Which of 10 crystals that contain platinum has a maximum zone-centre phonon frequency without LO shift of 279.8 cm⁻¹, to within 2.0 cm⁻¹? To answer this, candidates are calculated one after another with EAM in LAMMPS.

For each candidate, the volume per atom is available from earlier calculations. The values are as follows.

```
candidate   structure  volume per atom (Å³)
Cu5Pt           P-3m1                12.178
Fe3Ni5Pt8        Amm2                12.685
Ni2PdPt         I-4m2                12.781
Cu3AgPt2           Pm                13.524
PdPt2           P-3m1                14.862
Fe2Ni4PdPt       Amm2                11.909
CoNiPt           Imm2                11.995
FePd4Pt3       I4/mmm                14.241
FeCoNiPt         Pmm2                11.766
Fe9NiPdPt        Amm2                12.057
```

In earlier results for crystals that contain platinum, the crystals with a larger volume per atom mostly have a lower maximum zone-centre phonon frequency without LO shift. The search makes use of this.

The search begins with Fe3Ni5Pt8, which gives 242.4 cm⁻¹.

Since the result is too low, the search moves to a smaller volume per atom. The candidate FeCoNiPt, whose volume per atom is 11.766 Å³, gives 291.5 cm⁻¹.

A linear estimate from the last two results places the target near a volume per atom of 11.985 Å³. The nearest remaining candidate is CoNiPt, with 11.995 Å³, which yields 259.5 cm⁻¹.

A linear estimate from the two latest results gives a volume per atom of approximately 11.850 Å³. Of the candidates not yet calculated, Fe2Ni4PdPt lies nearest at 11.909 Å³, and it yields 281.0 cm⁻¹.

Accordingly, this is the crystal sought, and the search is concluded.